Aim: find the biaxial strain in the (110) plane at which AlP (zinc blende) has a minimum optical phonon frequency of 418.26 cm⁻¹, within 1.00 cm⁻¹. Calculations with PBEsol in VASP 6.6.1. The calculations can be done at -1.6, -0.8, +0.8 and +1.6 % and at no other settings.

Starting at -1.6 %, the result is 442.92 cm⁻¹.

The starting setting was the end of the available range, and its value was too high. The search can move in one direction only. Next: -0.8 %, giving 438.50 cm⁻¹.

Still short of the target. Next run further on, at +1.6 %: 418.08 cm⁻¹.

The target was 418.26 cm⁻¹, and this result is within tolerance. Done.